At which pressure does the Fermi velocity of NbN (rock salt) reach 8.674 ×10⁵ m/s, within 0.020 ×10⁵ m/s? Calculations with WC in FLEUR answer this. The crystal structures had been relaxed with PBE before these calculations. Only the settings 0, 4, 8 and 12 GPa are available for runs.

A first run at 12 GPa gives 8.795 ×10⁵ m/s. The search started from an extreme setting. That run gave a value that was too high. All remaining settings therefore lie on one side. The next choice was 4 GPa, which gave 8.556 ×10⁵ m/s. The last two runs define a straight line. It meets the target near 7.9 GPa. The nearest setting we can use is 8 GPa, which gives 8.678 ×10⁵ m/s. The value falls within the tolerance. The search took three runs in all.